## Matching a prescribed formation energy within a set of crystals of space group Fm-3m

Which of 9 crystals of space group Fm-3m has a formation energy of -1.51 eV/atom, within 0.02 eV/atom, is settled here by calculating the candidates one after another with PBE+D3(BJ) in SIESTA.

Earlier calculations give the volume per atom of each candidate, as listed below.

```
candidate	volume per atom (Å³)
Cs2AgBiBr6	36.69
Cs2AgBiI6	44.49
Ba2NaClO6	13.16
NaSr2ClO6	11.75
Cs2InAgCl6	29.32
Sr6SnPbO2	26.99
Cs2InAgI6	41.55
Cs2InAgF6	19.12
Cs2InAgBr6	33.88
```

Among crystals of space group Fm-3m, a larger volume per atom has mostly gone with a higher formation energy in earlier results, and the choice of candidates follows this. For Cs2AgBiI6, the first candidate, the formation energy comes out as -1.25 eV/atom. Next comes Cs2AgBiBr6, chosen for its smaller volume per atom of 36.69 Å³ because the last result was too high, and it yields -1.45 eV/atom. Drawing a straight line through the last two results places the target near a volume per atom of 34.35 Å³. The closest remaining candidate is Cs2InAgBr6, with 33.88 Å³, which yields -1.52 eV/atom. Since the result is close enough to the target of -1.51 eV/atom, this is the crystal sought, found after three runs.